Using PBE in the unnamed plane-wave code, we look for the pressure at which the volume per atom of Ni3Pt (Cu3Au type) equals 11.892 Å³ to within 0.020 Å³. Keep in mind that calculations are available only at 0, 2, 4, 6 and 8 GPa, so the answer has to be one of these settings.

Starting at 4 GPa, we find 11.984 Å³. So far the result is too high. Recall that pressure lowers the volume per atom. Following that, we try 6 GPa next and obtain 11.881 Å³. This is within the tolerance, so the search stops here.